Among 11 crystals that contain lanthanum, we calculate the maximum atomic spin moment of one candidate at a time with LDA in CP2K, looking for one within 0.090 μB of 3.616 μB. The structures themselves were not relaxed in these calculations. That step had been done earlier with PBEsol. We can start from earlier results, which give the following values of density of states near the Fermi level for the candidates.

```
candidate  structure  DOS within 0.2 eV of the Fermi level (states/eV per atom)
LaCoO3          Imma                                                       0.64
LaMnSi        P4/nmm                                                       0.81
La2TiFeO6        R-3                                                       0.34
La2MnFeO6        R-3                                                       0.30
LaCrAsO       P4/nmm                                                       0.34
La2VMnS6       Fm-3m                                                       0.60
La2TiMnS6      Fm-3m                                                       0.37
LaMnGe        P4/nmm                                                       0.88
LaMn2Si2      I4/mmm                                                       0.62
LaMnZn2       P4/mmm                                                       0.76
LaCo5         P6/mmm                                                       1.55
```

Past results for crystals that contain lanthanum point the way, since a higher density of states near the Fermi level in these crystals has mostly come with a smaller maximum atomic spin moment. We start with LaMnGe, which comes out at 2.253 μB. That falls short of the target, which points to a lower density of states near the Fermi level. The choice is La2TiMnS6, with a density of states near the Fermi level of 0.37 states/eV per atom, and it comes out at 3.132 μB. Since the value falls short, we look for a lower density of states near the Fermi level and choose La2MnFeO6, with 0.30 states/eV per atom. Its result is 3.772 μB. The value lies above the target. A crystal with a higher density of states near the Fermi level should help, so La2TiFeO6 (0.34 states/eV per atom) is next, giving 3.693 μB. So this is the crystal we set out to find, and it took four runs to get there.